**The minimum direct gap of Al4Te2SeS (P3m1) as a function of biaxial strain in the (0001) plane**

To pin down the biaxial strain in the (0001) plane at which Al4Te2SeS (P3m1) had a minimum direct gap of 1.67 eV, within 0.06 eV, a series of G0W0@PBEsol runs was made in VASP 6.6.1. Before these calculations, the crystal structures had been relaxed with PBE+D3(BJ). Only a fixed set of settings was available for the simulations: -3, 0, +1.5 and +3 %.

Starting at 0 %, the calculation returned 2.10 eV. That was too high, and a single run could not show which way to go, so a second run followed at -3 %. It gave 2.22 eV. Since the last step had gone the wrong way, a run at +3 %, on the opposite side, followed. It gave 1.49 eV. Drawing a straight line through the two latest results suggested about +1.5 %. The nearest setting, +1.5 %, gave 1.79 eV. No setting hit the mark. The neighbours +1.5 % and +3 % bracketed 1.67 eV, yet both missed by more than the tolerance allowed. Of the two, +1.5 % came closest, with 1.79 eV, and a straight line through both results crossed the target near +2.1 %.